**Which biaxial strain in the (0001) plane brings NiAuSn2 (P-6m2) to the set volume per atom**

This search looks for the biaxial strain in the (0001) plane that brings the volume per atom of NiAuSn2 (P-6m2) to 19.023 Å³, within 0.030 Å³, using AM05 in SIESTA 5.4.2. Calculations are available at -3.6, -2.4, -1.2 and 0 % and at no other settings.

A first calculation at -3.6 % yields 18.929 Å³.

Current result too low, and stretching a crystal usually gives it more volume, so the search moves to -2.4 %. Result: 19.087 Å³. No setting meets the target of 19.023 Å³. The results of -3.6 % and -2.4 %, neighbouring settings, lie on either side of it, but neither is within the tolerance. Closest is -2.4 %, with 19.087 Å³. A straight line between the two results reaches 19.023 Å³ at about -2.9 %.